To find the strain along [111] under uniaxial stress for which the uniaxial stress of BeTe (zinc blende) is −0.743 GPa (within 0.100 GPa), I ran a series of CHGNet 0.3.0 calculations in the chgnet package. Only -2, -1, +1 and +2 % can be used as settings.

At +1 %, the first calculation yields 0.800 GPa.

The value so far is too high. Since more stretching needs more tensile stress, I moved to −2 %, which gave −1.479 GPa.

Drawing a straight line through the two most recent results puts the target at roughly −1.0 %. The nearest setting I can use is −1 %. It gives −0.723 GPa.

That is close enough to the target of −0.743 GPa, and no further runs were needed.